Which of these 10 crystals that contain gallium has a minimum optical phonon frequency of 51.99 cm⁻¹, within 2.00 cm⁻¹? To find out, we calculate the minimum optical phonon frequency candidate by candidate, with PBE+D3(BJ) in SIESTA.

Before starting, it helps to recall the volume per atom of the candidates, known from earlier calculations:

```
candidate           volume per atom (Å³)
GaInSe2 (R3m)                       27.5
CaGa2As2 (R-3m)                     23.0
Ga2SbP (P-4m2)                      24.6
GaIn4Sb3P2 (R3m)                    30.2
AlGa2P2N (Imm2)                     16.9
Ga2TeSe (P-6m2)                     27.9
Ga2InAs3 (I-4m2)                    25.1
GaInSbP (P3m1)                      27.6
AlGa2In2Sb5 (Imm2)                  31.7
GaBP2 (P-4m2)                       15.7
```

In earlier results for crystals that contain gallium, crystals whose volume per atom is larger mostly have a minimum optical phonon frequency that is lower. This gives us a reasonable order in which to try the candidates.

For CaGa2As2, the first crystal we calculate, the minimum optical phonon frequency is 73.35 cm⁻¹. Since the value is too high, the next candidate should have a larger volume per atom. We take Ga2SbP, with 24.6 Å³, which gives 64.51 cm⁻¹. The last two results give a linear estimate. The target should lie at a volume per atom of about 26.9 Å³. Among those left, GaInSe2 is closest at 27.5 Å³. It yields 48.33 cm⁻¹. The result is below the target. We therefore choose a candidate with a smaller volume per atom, namely Ga2InAs3 at 25.1 Å³, and obtain 52.80 cm⁻¹. That matches the target of 51.99 cm⁻¹, so this is the crystal we wanted, and the search is complete after four runs.